Task: among 10 crystals of space group Cmc2_1, find one with an effective electron mass of 0.959 mₑ (tolerance 0.030 mₑ). Method: PBEsol, in VASP, one candidate per run. The table lists the minimum direct gap of each candidate as obtained in earlier calculations.

```
candidate   minimum direct gap (eV)
Al4CO4                         3.90
Ba2InSbTe5                     0.81
La2Si2O7                       4.15
La2Hf2O7                       3.98
Zn2CdSe3                       0.96
LiSi2N3                        5.50
Ti2N2O                         2.16
Ga4CO4                         2.75
AlGaInN3                       1.39
In4CO4                         1.10
```

Trend for crystals of space group Cmc2_1 from earlier results: larger minimum direct gap, mostly larger effective electron mass. The candidates are chosen accordingly.

Starting with Zn2CdSe3, the effective electron mass comes out as 0.081 mₑ.

The result falls short of the target. Next: La2Si2O7, whose minimum direct gap is larger (4.15 eV). Result: 0.959 mₑ.

This meets the target of 0.959 mₑ, so the search ends with this crystal.